### Finding the shear strain between [100] and [001] that gives Hf2TiNb4N7 (Imm2) the mean nearest-neighbour distance we want

Our task is to find the shear strain between [100] and [001] at which Hf2TiNb4N7 (Imm2) has a mean nearest-neighbour distance of 2.1679 Å, within 0.0010 Å. We shall do this by running PET-MAD-S 1.6 calculations in UPET. You cannot pick any setting you like, though. A run can be carried out at 0, +1.12, +2.25 and +3.38 % only.

At 0 %, the first run comes out at 2.1740 Å. Our first run sat at one end of the range of settings, and the value it gave was too high. The only way forward is towards the other end, so we try +2.25 % next and obtain 2.1622 Å.

A straight line through the last two runs reaches the target at about +1.2 %. The nearest setting available is +1.12 %, which gives 2.1686 Å. This is within the tolerance, so the search ends here.